**InAg6Sn (Pmm2): choosing the biaxial strain in the (100) plane to reach a target volume per atom**

This section describes a search: at which biaxial strain in the (100) plane does the volume per atom of InAg6Sn (Pmm2) come to 19.962 Å³, within 0.020 Å³? The calculations were done with PBE, using the unnamed plane-wave code. Only the settings 0, +0.5, +1 and +1.5 % can be computed, and the search is restricted to these values.

The search begins at +1.5 %, with a result of 20.157 Å³. The result so far is too high, and stretching a crystal usually gives it more volume. On that basis the search continues with +1 %, which returns 20.036 Å³.

A linear estimate from the last two runs puts the target near +0.69 %. We run at +0.5 %, the closest setting available, and get 19.919 Å³. The search ends without a match. The target of 19.962 Å³ falls between the results for +0.5 % and +1 %, which are neighbours among the available settings, yet both miss it by more than the tolerance. Of the two, +0.5 % comes closest at 19.919 Å³. Interpolating linearly, the target would be reached at about +0.68 %.